Finding the strain along [100] under uniaxial stress that gives KCoF3 (P4/mmm) the mean nearest-neighbour distance I want

Which strain along [100] under uniaxial stress brings the mean nearest-neighbour distance of KCoF3 (P4/mmm) to 2.180 Å, within 0.001 Å, can be answered with AM05 calculations in SIESTA, and that is what was done here. The calculations can only be done at -3, -2, -1 and 0 %, not at values in between.

At -3 %, the first result is 2.172 Å.

Because stretching a crystal usually moves its atoms apart, a result that is too low points toward -1 %. Running that setting gives 2.187 Å.

From a straight line through the last two runs, the target should be met at around -1.9 %. The closest setting is -2 %, and it gives 2.179 Å.

That falls within the tolerance, so no further runs are needed.